Among 12 crystals that contain oxygen, which one has a density of 6.3 g/cm³ to within 0.1 g/cm³? We calculate the density with PET-OMat-S in UPET, taking one candidate at a time. The mean atomic mass of each candidate is already known and is listed in the table below.

| candidate | structure | mean atomic mass (u) |
|---|---|---|
| Na2TaO3 | C2/m | 46 |
| Nd2VCrO6 | P4/mmm | 49 |
| ZrSi3O8 | Cmmm | 25 |
| FeAgSeO | R3m | 65 |
| LiNiPO4 | R-3 | 23 |
| HgO | CsCl type | 108 |
| LuScAl4O8 | C2/m | 33 |
| LiSnBO4 | I-4 | 29 |
| La2NiSiO6 | P4/mmm | 46 |
| Ba2TiMoO6 | Fm-3m | 51 |
| MgH2SeO5 | C2/c | 21 |
| ZrGeO4 | Cmmm | 38 |

The search is guided by a trend seen in earlier results for crystals that contain oxygen, namely that those with a higher mean atomic mass mostly also have a higher density. For LiNiPO4, the first candidate, the calculation yields 3.4 g/cm³. This is too low, so the next candidate should have a higher mean atomic mass. We take Ba2TiMoO6, with a mean atomic mass of 51 u, and obtain 6.3 g/cm³. This is close enough to the target of 6.3 g/cm³, so this is the crystal we set out to find.